The question is which biaxial strain in the (0001) plane brings the band gap of BaSrTi2O6 (R3m) to 2.262 eV, within 0.010 eV. Calculations with PBEsol in Quantum ESPRESSO answer it. Runs are possible only at -2, -1, 0, +1 and +2 %.

Run one is at −1 %. It gives 2.059 eV. Too low. A probe at +1 % is needed to find the direction. It yields 2.190 eV. A straight line through the last two results points to roughly +2.1 %. The next run uses +2 %, the nearest setting. It yields 2.257 eV. This meets the target of 2.262 eV within the tolerance. The search stops after three runs.